# The shear modulus of crystals that contain indium: a screening for a specified value

Calculations with SevenNet-l3i5 in SevenNet 0.13.0 are used to find which of 10 crystals that contain indium has a shear modulus of 43.5 GPa to within 1.0 GPa, treating one candidate at a time.

Values of the formation energy from earlier calculations are available for all candidates and are collected below.

```
candidate          formation energy (eV/atom)
AlIn6Sb7 (R3)                          -0.125
HfTiInCuO6 (R3)                        -2.311
MgScInC (P-6m2)                        -0.169
Sc3In5N8 (P-4)                         -0.567
In2SiSnO7 (Cm)                         -1.862
In5As4P (R3m)                          -0.230
In2TeO2 (I4/mmm)                       -0.973
Al2In2Sb3P (Pmm2)                      -0.195
GaInTeSe (P2/m)                        -0.310
Ga3In2As5 (C2)                         -0.301
```

In earlier results for crystals that contain indium, the formation energies and shear moduli mostly move in opposite directions: a higher formation energy goes with a lower shear modulus. The search draws on this. The first candidate is Ga3In2As5, with a calculated shear modulus of 26.8 GPa. Because the result lies below the target, the choice falls on a crystal with a lower formation energy, namely In2TeO2 (-0.973 eV/atom). The calculated value is 16.4 GPa. Contrary to the rule of thumb, the calculation for In2TeO2 moved the result away from the target. The formation energy is thus not all that matters, and further candidates are examined. To bring the result up, a candidate with a lower formation energy is needed. The next calculation is for HfTiInCuO6, with a formation energy of -2.311 eV/atom, and gives 45.9 GPa. Since the value exceeds the target, the next candidate should have a higher formation energy. The calculation for In2SiSnO7, whose formation energy is -1.862 eV/atom, gives 43.4 GPa. After four runs, In2SiSnO7 is found to meet the target, with 43.4 GPa.